The question was which biaxial strain in the (0001) plane brings the minimum direct gap of WMo3Te7Se (P3m1) to 0.756 eV, give or take 0.010 eV. I answered it with r2SCAN+rVV10 runs in VASP. Keep in mind that the settings are limited to -1.5, -0.75, 0, +0.75 and +1.5 %.

At 0 %, the result was 0.825 eV. That was above the target, and one run can't show the direction. A second run at +1.5 % gave 0.690 eV. A straight line through the last two runs reaches the target at about +0.77 %. The nearest available setting is +0.75 %. It gave 0.754 eV. This lies within the tolerance of the target. The search took three runs.